The aim of this series is to determine at which strain along [010] under uniaxial stress the band gap of SiGe2SnO8 (Pm) reaches 2.057 eV, within 0.020 eV. Calculations with PBEsol in VASP are used to answer this. It should be noted that results can be obtained only at -4.5, -3, -1.5 and 0 %.

The initial run was made at 0 % and produced 1.730 eV. The starting setting was the most extreme one available. Its value fell short of the target. Settings on the far side do not exist, so the search moved the other way. With -1.5 %, the value is 1.842 eV. A linear estimate from the last two results places the target at about -4.4 %. The run was made at -4.5 %, the closest setting available, and yielded 2.069 eV. The result is within the tolerance, so no further runs are required.